Which of these 12 films that contain gallium has an electron affinity of 3.46 eV, give or take 0.02 eV? We work through them one by one with r2SCAN+rVV10 runs in VASP 6.6.1. Structures come from an earlier relaxation with PBE.

Each candidate's band gap is known from previous calculations and listed below.

| candidate | crystal structure | film | band gap (eV) |
|---|---|---|---|
| GaBP2(100) | P-4m2 | 15.8 Å | 0.298 |
| AlGa2N3(11-20) | P3m1 | 8.0 Å | 1.946 |
| GaN(10-10) | wurtzite | 5.6 Å | 2.082 |
| Ga2SbP(11-20) | – | 8 Å, Sb at the surface | 1.479 |
| GaAlSb2(11-20) | P3m1 | 11.0 Å | 1.148 |
| Al3GaSb3As(11-20) | R3m | 8.6 Å | 1.041 |
| Ga3SbAs2(010) | Imm2 | 18.8 Å | 0.628 |
| GaP(11-20) | – | 8 Å, P at the surface | 1.993 |
| AlGa2Sb2As(010) | Imm2 | 8.6 Å | 0.951 |
| GaAlN2(11-20) | P3m1 | 9.5 Å | 2.607 |
| Ga3SbP2(010) | Imm2 | 12.2 Å | 0.679 |
| Al5Ga3In2N10(11-20) | – | 8 Å, In at the surface | 1.561 |

The choice is guided by earlier results for films that contain gallium, where a larger band gap mostly came with a smaller electron affinity.

We started with Ga3SbAs2(010). Its electron affinity comes out at 4.19 eV. The last result is above the target, so the search moves to a larger band gap. GaAlN2(11-20), with 2.607 eV, gives 3.46 eV. So this crystal is the one the search was after. Done after two runs.